For H4C8N (P-1), the question is which pressure gives an effective hole mass of 2.368 mₑ, within 0.060 mₑ. Calculations with rVV10, run in VASP 6.6.1, are used to answer it. The data set covers the settings 0, 1, 2, 3 and 4 GPa and no others.

We begin at 3 GPa, where the calculation gives 1.880 mₑ. That lies too low. To learn which way the value moves, a second run is made at 4 GPa. It gives 1.742 mₑ. A linear estimate from the last two results puts the target near -0.5 GPa. We run the closest available setting, 0 GPa, and obtain 2.951 mₑ.

Drawing a straight line through the last two points gives about 1.9 GPa for the target. The nearest setting we can use is 2 GPa. It gives 2.066 mₑ. A straight line through the last two runs reaches the target at about 1.3 GPa. The nearest available setting is 1 GPa, which gives 2.360 mₑ. This is within the tolerance, so the search ends here.